### Finding the biaxial strain in the (11-20) plane that gave Al2Ga3InP3N3 (P31m) a set density

Aim of this series: the biaxial strain in the (11-20) plane giving Al2Ga3InP3N3 (P31m) a density of 4.64 g/cm³ within 0.01 g/cm³, found from runs with LDA in SIESTA. Runs were possible only at -1.5, 0, +1.5 and +3 %.

A first calculation at 0 % gave 4.55 g/cm³. Result too low. Because stretching a crystal usually lowers its density, the search moved to -1.5 %, which returned 4.64 g/cm³. The result lay within the tolerance, so the search stopped there.